**Searching crystals that contain antimony for a target estimated Vickers hardness**

In this example we had 10 crystals that contain antimony and wanted to find one with an estimated Vickers hardness of 3.69 GPa, within 0.09 GPa. We calculated the estimated Vickers hardness with r2SCAN in VASP, one candidate at a time.

We began by looking up the bulk modulus of each candidate, which earlier calculations had already provided. These values are collected here.

```
candidate      structure  bulk modulus (GPa)
Al4SbAs3           P-43m                  70
Al2Ga2SbAs3         Cmm2                  68
BSb          zinc blende                 105
Al4SbAs3            Pmm2                  70
In4Sb3P            P-4m2                  48
AlGaIn2Sb4         P-4m2                  48
Ga2InSbP2           P3m1                  64
GaAlSb2              R3m                  55
AlIn3SbP3           Amm2                  64
Al3SbAsP              Cm                  72
```

Our choice was guided by earlier results for crystals that contain antimony. In those, a higher bulk modulus had mostly come with a higher estimated Vickers hardness.

The search started with Al4SbAs3 (Pmm2). The calculation gave 6.25 GPa. Since the value was too high, the next candidate needed a lower bulk modulus. We took GaAlSb2 (55 GPa), which gave 4.93 GPa. We were above the target. Following the rule of thumb, we tried In4Sb3P, whose bulk modulus of 48 GPa is lower. The result was 3.68 GPa. Its result fell within the tolerance of the target, and we ended the search after three runs.